## Selecting from films with (100) faces that contain oxygen by ionisation energy

The question is which of 10 films with (100) faces that contain oxygen has an ionisation energy of 7.85 eV. A tolerance of 0.10 eV is allowed. Each candidate is calculated one at a time with PBE+D3 in CP2K. The crystal structures were relaxed beforehand with PBE. The table gives the band gap for each candidate. These values come from earlier calculations.

| candidate | crystal structure | film | band gap (eV) |
|---|---|---|---|
| MgSnO2(100) | P4/nmm | 6.2 Å | 1.80 |
| Mg3Zn2O5(100) | C2/m | 8.7 Å | 0.00 |
| GeO2(100) | Pbcn | 6.6 Å | 1.84 |
| MgZnO2(100) | Pmn2_1 | 6.6 Å | 2.15 |
| InHO2(100) | Pmn2_1 | 13.3 Å | 1.51 |
| SnSiO4(100) | P-42_1m | 4.5 Å | 2.60 |
| SnO2(100) | I4/m | 5.4 Å | 0.20 |
| Mg5CdO6(100) | C2/m | 13.9 Å | 1.02 |
| CuBiSeO(100) | P4/nmm | 7.9 Å | 0.49 |
| Na2BiSbO4(100) | C2 | 5.9 Å | 2.07 |

Earlier results for films with (100) faces that contain oxygen show a pattern. Those with a larger band gap mostly have a higher ionisation energy. This guides the choice. The search begins with Na2BiSbO4(100). It gives 5.32 eV. The value falls short of the target. We pick a larger band gap. SnSiO4(100) has 2.60 eV and yields 8.06 eV. This is too high. So a crystal with a smaller band gap comes next. That is MgZnO2(100), with a band gap of 2.15 eV. It gives 5.87 eV. The search is complete, with no crystal found. The bounds on the band gap are 2.15 eV and 2.60 eV. They come from the results so far together with the guiding rule. Every untried candidate lies outside them. The closest result belongs to SnSiO4(100), at 8.06 eV.